### Target band gap within crystals of space group P2_1/c

The search covers 11 crystals of space group P2_1/c. Its aim is a band gap of 7.64 eV, within 0.10 eV. Each step is one calculation with r2SCAN+D3(BJ) in VASP 6.6.1.

The following table lists each candidate with its mean atomic mass.

```
candidate  mean atomic mass (u)
P2Se3                      59.8
SiS2                       30.7
SbTeI                     125.4
GeSeS                      61.2
C5Br4                      42.2
TeH3CCl3                   31.1
H8C9O                       7.3
H3CF                        6.8
C5F4                       15.1
As2S3                      49.2
SiBr4                      69.5
```

For crystals of space group P2_1/c, the mean atomic mass and the band gap tend to move in opposite directions. A higher mean atomic mass usually means a smaller band gap. The search uses this pattern.

The first candidate is SiS2. Its band gap comes out as 3.42 eV.

A result that is too low calls for a lower mean atomic mass. The candidate H8C9O has 7.3 u. It yields 2.96 eV.

The calculation for H8C9O did not bring the target closer. Clearly the mean atomic mass does not decide alone. The search continues. A result that is too low calls for a lower mean atomic mass. The candidate H3CF has 6.8 u. It yields 7.66 eV.

This crystal meets the target of 7.64 eV. The search ends here.